For ReO3 (ReO3 type), the question is which pressure yields a mean nearest-neighbour distance of 1.872 Å within 0.003 Å. Calculations with PBE, carried out in CP2K, provide the answer. It should be kept in mind that the calculations were restricted to 0, 5, 10 and 20 GPa.

At 0 GPa, the initial run returns 1.880 Å. The current value is too high, and the physics offers a clear guide here: pressure usually brings the atoms closer together. Following this, the search turns to 10 GPa, where the value is 1.856 Å. The last two runs, joined by a straight line, point to roughly 3.3 GPa. At 5 GPa, the closest setting available, the value is 1.867 Å. It is not possible to reach 1.872 Å within the tolerance with the available settings. The two neighbouring settings 0 GPa and 5 GPa give results on either side of it, the closer being 5 GPa at 1.867 Å. Taking a straight line between them, the target would correspond to about 3.1 GPa.